Which of 13 crystals that contain bromine has a density of 2.5 g/cm³, within 0.1 g/cm³? To find out, the density is calculated with PET-OMAD-S in UPET for one candidate at a time. Each candidate's mean atomic mass is known beforehand and appears in the table below.

<table>
<tr><th>candidate</th><th>structure</th><th>mean atomic mass (u)</th></tr>
<tr><td>CsPbI2Br</td><td>Pmmm</td><td>134.8</td></tr>
<tr><td>CsKAgBiI4Br2</td><td>I-4m2</td><td>115.6</td></tr>
<tr><td>BaBr2</td><td>P-62m</td><td>99.0</td></tr>
<tr><td>Ca6P3Br2Cl</td><td>P31m</td><td>44.1</td></tr>
<tr><td>Na4Br3Cl</td><td>Pm-3m</td><td>45.9</td></tr>
<tr><td>Ca4SiBr4</td><td>P-43m</td><td>56.4</td></tr>
<tr><td>Ba3SrBr2N2</td><td>Pm</td><td>85.9</td></tr>
<tr><td>Cs2SnI3Br3</td><td>Fmm2</td><td>111.7</td></tr>
<tr><td>K4H3Br</td><td>Pm-3m</td><td>29.9</td></tr>
<tr><td>Li5BrCl4</td><td>I4/mmm</td><td>25.6</td></tr>
<tr><td>Zn2PBr</td><td>P3m1</td><td>60.4</td></tr>
<tr><td>InCdS2Br</td><td>C2/m</td><td>74.3</td></tr>
<tr><td>Zn2AsBr</td><td>R3m</td><td>71.4</td></tr>
</table>

In the search that follows, one guide is the trend seen earlier for crystals that contain bromine: where the mean atomic mass is higher, the density is mostly higher as well.

Calculated first, Ca4SiBr4 has a density of 2.7 g/cm³.

This is too high, so a crystal with a lower mean atomic mass comes next: Ca6P3Br2Cl, with 44.1 u. It gives 2.6 g/cm³.

With this result inside the tolerance, the search among the crystals stops here.